Target: an elastic constant C33 of 243 GPa, within 6 GPa, for one of 14 crystals that contain oxygen. Calculations are done one at a time with MACE-MPA-0 in MACE.

The table below gives the formation energy of the candidates as found in earlier calculations.

| candidate | structure | formation energy (eV/atom) |
|---|---|---|
| LiBiO3 | R-3c | -1.342 |
| La2Ti2SO5 | P4/mmm | -3.000 |
| HfHgCO | P3m1 | -0.640 |
| CuSnO2 | I4mm | -1.031 |
| LuTiSO6 | P312 | -2.355 |
| Ba2YTaO6 | P4/mmm | -3.183 |
| MgZnO2 | P3m1 | -2.169 |
| Zn4AlGaO7 | P6_3/mmc | -1.933 |
| Mg4CdO5 | R-3m | -2.466 |
| Sc3InO6 | R3 | -3.177 |
| Mg2In2O5 | P6_3/mmc | -2.122 |
| BaSiSO2 | P4/mmm | -1.728 |
| TiO2 | P4_2/mnm | -3.180 |
| YTlO3 | R32 | -2.210 |

Earlier results for crystals that contain oxygen show that those with a higher formation energy mostly have a lower elastic constant C33. This guides the choice. Beginning with TiO2 gives 437 GPa. To bring the value down, CuSnO2 is chosen (formation energy -1.031 eV/atom, higher). Result: 170 GPa. By a straight-line estimate the target lies at a formation energy of about -1.619 eV/atom. Next is BaSiSO2 (-1.728 eV/atom), the closest left: 192 GPa. To bring the value up, YTlO3 is chosen (formation energy -2.210 eV/atom, lower). Result: 143 GPa. The rule of thumb fails for YTlO3: its result lies further off. The formation energy is only a rough guide. To bring the value up, Sc3InO6 is chosen (formation energy -3.177 eV/atom, lower). Result: 246 GPa. This crystal fits the target, and the search ends after five runs.